## Tuning the volume per atom of NaAlH4 (I4_1/a) by biaxial strain in the (001) plane

Goal: a volume per atom of 10.33 Å³ (within 0.03 Å³) for NaAlH4 (I4_1/a), reached by changing the biaxial strain in the (001) plane. Calculations were done with PET-OMAD-S in UPET. The possible settings were -4.5, -3, -1.5 and 0 %, and runs were restricted to these.

At 0 %, the first calculation gave 10.99 Å³. Because stretching a crystal usually gives it more volume and the last result was too high, the next setting followed directly: −1.5 %. Its run gave 10.77 Å³. Drawing a straight line through the last two results put the target near −4.5 %. The closest setting we could use was −4.5 %. It gave 10.35 Å³. The target was met at −4.5 % with 10.35 Å³.